The question is at which biaxial strain in the (001) plane the mean nearest-neighbour distance of Sc3InN (Pm-3m) reaches 2.39 Å, within 0.01 Å. This can be answered with calculations using PET-MAD-S 1.6 in UPET. Of all the settings one might want, only -4.5, -3, -1.5 and 0 % can actually be computed.

I started at -4.5 %, which gives 2.34 Å. The value so far is too low. Since stretching a crystal usually moves its atoms apart, the next setting to try is -1.5 %, which gives 2.39 Å. That counts as a match for the target, and the search is finished after two runs.